One at a time, candidates from 9 crystals that contain tungsten are calculated with PET-MAD-S 1.6 in UPET 0.3.1, until one shows a maximum zone-centre phonon frequency without LO shift of 218.0 cm⁻¹ within 30.0 cm⁻¹.

For each candidate, the mean nearest-neighbour distance is already known from earlier calculations:

\begin{tabular}{lrr}
\hline
candidate & structure & mean nearest-neighbour distance (Å) \\
\hline
ZrW9 & P-6m2 & 2.7685 \\
WMoO6 & P42\_12 & 1.8030 \\
PtRu2W & Heusler & 2.6704 \\
TaW2MoSi8 & P2/m & 2.6030 \\
W3MoO12 & Pmm2 & 1.8075 \\
TiAl6W & P4/mmm & 2.6776 \\
W2MoN3 & P-62c & 2.1791 \\
Li2HfWO6 & P4/m & 2.0151 \\
Nb2W2CN & P4mm & 2.1482 \\
\hline
\end{tabular}

Earlier results for crystals that contain tungsten show that those with a larger mean nearest-neighbour distance mostly have a lower maximum zone-centre phonon frequency without LO shift. This guides the choice of the next candidate.

The first candidate is W3MoO12, with a maximum zone-centre phonon frequency without LO shift of 1017.2 cm⁻¹.

To bring the value down, a crystal with a larger mean nearest-neighbour distance is chosen: ZrW9, at 2.7685 Å. It gives 210.2 cm⁻¹.

That matches the target of 218.0 cm⁻¹, and the search stops with this crystal.